## Selecting among point defects in crystals that contain silicon by maximum gap near the Fermi level

One candidate at a time, r2SCAN calculations in VASP give the maximum gap near the Fermi level of 16 point defects in crystals that contain silicon, until one reaches 1.374 eV within 0.100 eV. The table below collects the distance to the site's neighbours of all candidates, as obtained in earlier calculations.

```
candidate,crystal structure,defect,mean distance to neighbours (Å)
ZrSiC2,P6_3mc,25% N,1.99
CdSiP2,I-42d,"Sn-doped, cell of 32 atoms",2.69
Si3Ge2,R-3m,"P-doped, cell of 30 atoms",2.37
SiGe3O8,R-3,"Ga-doped, cell of 24 atoms",2.00
Si5GeSnC5,R3,"P-doped, cell of 24 atoms",1.78
Si2GeN4,P2_1/m,"C-doped, cell of 28 atoms",1.81
SiGe7,P-4m2,"P-doped, cell of 32 atoms",2.38
Si2Sn,Cm,8.33% C,2.11
SiGeN2O,P2_1,16.7% As,2.32
Si3N4,P6_3/m,"Ge-doped, cell of 28 atoms",1.82
ZrSiO4,I4_1/amd,"Sb-doped, cell of 36 atoms",1.92
Si10GeSn,Cm,"Al-doped, cell of 36 atoms",2.43
Zn2SiGeP4,I-4,"B-doped, cell of 32 atoms",2.03
Si5GeN8,I-4,10% Al,1.88
La2Si2O7,P2_1/m,25% Bi,2.10
SiGe2SnO8,C2/m,"Ga-doped, cell of 48 atoms",1.97
```

In point defects in crystals that contain silicon, the maximum gap near the Fermi level is mostly smaller when the distance to the site's neighbours is larger, as earlier results show. The search uses this trend to pick candidates.

The first candidate is C-doped Si2GeN4, with a maximum gap near the Fermi level of 2.426 eV.

The result lies above the target. Next is Ga-doped SiGe3O8, whose distance to the site's neighbours of 2.00 Å is larger, and the calculation gives 2.463 eV.

The rule of thumb fails for Ga-doped SiGe3O8, whose result is further from the target. Other factors besides distance to the site's neighbours play a part, and the search continues. To lower the result, the search moves to a larger distance to the site's neighbours, choosing Si2Sn with 8.33% C (2.11 Å). Its result is 0.280 eV.

Drawing a straight line through the last two results places the target near a distance to the site's neighbours of 2.05 Å. Next is B-doped Zn2SiGeP4 (2.03 Å), which gives 1.350 eV.

This crystal is the one that was looked for, and the search ends after four runs.